The aim was a basal-plane lattice thermal conductivity at 300 K of 14.8 W/(m K) for MgZnO2 (P4/mmm), within 0.3 W/(m K), by adjusting the biaxial strain in the (110) plane. All runs were PET-MAD-S 1.6 calculations in UPET. Bear in mind that the only settings available for runs are 0, +0.8, +1.6 and +2.4 %.

A first calculation at +0.8 % came out at 16.9 W/(m K).

Since the result is above the target and one run says nothing about the direction, I ran a second calculation at 0 %, which came to 19.4 W/(m K).

Drawing a straight line through the last two results gives about +1.47 % for the target. The closest setting I could use was +1.6 %, and there the result was 14.7 W/(m K).

That falls within the tolerance, so no further runs were needed.

In case it's useful, here is the full set of runs, in the order they were done.

```
strain (%)  basal-plane lattice thermal conductivity at 300 K (W/(m K))
0.8                                                                16.9
0                                                                  19.4
1.6                                                                14.7
```